Among 14 crystals of four elements, we searched for one with a minimum direct gap of 1.26 eV to within 0.10 eV. Each candidate was calculated in turn with HSE06@PBE as implemented in GPAW. Structural relaxation was carried out earlier with a separate method, PBE. The mean atomic mass of each candidate is already known and is listed below.

```
candidate     structure  mean atomic mass (u)
KAg2AsO4          I-42m                    49
Na2MgSi2O6          R-3                    20
Mo2TeSO12          I4mm                    34
KAs2HO6          P2_1/c                    29
Al4Ga4P7N            Cm                    39
BaSrSeO          P4/mmm                    80
Zn3CdTe2Se2       P-4m2                    90
Li2TaNbO6        P4/mmm                    38
K2NaGaP2           Ibam                    39
Cs2Sn2I3Cl3       P-4m2                    99
SrZnSn2O6        P4/mmm                    49
SiSnCO6              P2                    28
Cs3La3Si2Cl4         Cc                    84
Ba2ClOF            Cmme                    69
```

Earlier results for crystals of four elements show that those with a higher mean atomic mass mostly have a smaller minimum direct gap. This trend guides the choice of candidates.

1. For the first candidate, K2NaGaP2, the minimum direct gap came out as 2.01 eV.
2. Since the value was above the target, we chose a crystal with a higher mean atomic mass. The choice was KAg2AsO4, at 49 u, which gave 2.63 eV.
3. The value for KAg2AsO4 moved away from the target, which the rule of thumb did not predict. Other factors besides the mean atomic mass are involved. With the result above the target, we turned to Ba2ClOF, whose mean atomic mass of 69 u is higher. It yielded 4.59 eV.
4. Ba2ClOF did not follow the rule of thumb, since its result lay further from the target. The mean atomic mass is thus only a partial guide. To lower the result, the next candidate needed a higher mean atomic mass. Cs2Sn2I3Cl3, with 99 u, gave 1.30 eV.

It is therefore the crystal that was looked for. The search required four runs.